Here, SCAN calculations in VASP 6.6.1 locate the thickness of a film with (11-20) faces that gives NaBeAs (P6_3/mmc) an ionisation energy of 4.746 eV to within 0.005 eV. The calculations use crystal structures relaxed beforehand with another method, r2SCAN. Only the settings 3.8, 5.7, 7.6 and 9.6 Å are available for this search.

The first run, at 5.7 Å, gives 4.659 eV. That falls short of the target. To learn which way to go, a second run at 7.6 Å follows and returns 4.746 eV. The value falls within the tolerance of the target, which ends the search.